Among 10 crystals that contain osmium, the search looks for a band gap of 1.093 eV, within 0.100 eV. Each candidate receives its own calculation with G0W0@PBE in VASP. The calculations use crystal structures relaxed beforehand with another method, PBEsol. The candidates and their known mean atomic masses are as follows.

| candidate | mean atomic mass (u) |
|---|---|
| Ca2OsH6 (Fm-3m) | 30.71 |
| OsSnS (Pmn2_1) | 113.67 |
| OsAs2 (Pnnm) | 113.36 |
| Sr2OsH6 (Fm-3m) | 41.28 |
| TiOsTe (half-Heusler) | 121.90 |
| OsSnSe (Pmn2_1) | 129.30 |
| OsP2 (Pnnm) | 84.06 |
| SrCaOsH6 (F-43m) | 36.00 |
| OsSi (P2_13) | 109.16 |
| OsSb2 (Pnnm) | 144.58 |

Earlier results for crystals that contain osmium show that those with a higher mean atomic mass mostly have a smaller band gap. This guides the choice of candidates.

The search starts with OsSi, whose band gap comes out at 0.836 eV.

Since the value lies below the target, the search picks Sr2OsH6, whose mean atomic mass of 41.28 u is lower. It gives 3.869 eV.

The value is too high, so OsP2, with a higher mean atomic mass of 84.06 u, comes next and gives 1.039 eV.

This crystal is the one the search looks for, so the search stops here.